Calculations with PET-OMat-S in UPET 0.3.1 were made one candidate at a time to find which of 12 crystals of space group P422 had a longitudinal speed of sound of 3.1 km/s, with a tolerance of 0.1 km/s. Earlier calculations had already given the mean nearest-neighbour distance for every candidate. These values are collected below.

| candidate | mean nearest-neighbour distance (Å) |
|---|---|
| Mn2In8CuAu | 2.787 |
| Hf8Al3Ge | 2.797 |
| TaNbS8 | 2.248 |
| Nb8AlNi2Si | 2.584 |
| Ta8CoNi3 | 2.558 |
| Ta8Co3Ni | 2.564 |
| Ta8NiPt3 | 2.638 |
| Hf8AlGe3 | 2.774 |
| TaNbSe8 | 2.614 |
| NiPtRh2Pb8 | 2.927 |
| In8CoCuPd2 | 2.775 |
| Nb8GaNi2Si | 2.586 |

Earlier results for crystals of space group P422 had shown that those with a larger mean nearest-neighbour distance mostly had a lower longitudinal speed of sound, and this guided the choice. A first calculation, for Ta8CoNi3, gave a longitudinal speed of sound of 4.5 km/s. This was too high, so a crystal with a larger mean nearest-neighbour distance was taken next: Hf8Al3Ge, whose mean nearest-neighbour distance was 2.797 Å. It gave 4.2 km/s. The result exceeded the target, and a candidate with a larger mean nearest-neighbour distance was chosen, NiPtRh2Pb8 at 2.927 Å. This gave 2.8 km/s. The search ended without a match. Taken together with the rule that had guided it, the results indicated that the desired crystal would have its mean nearest-neighbour distance between 2.797 Å and 2.927 Å, yet none of the candidates still untried fell within that range. The nearest value obtained was that of NiPtRh2Pb8, at 2.8 km/s.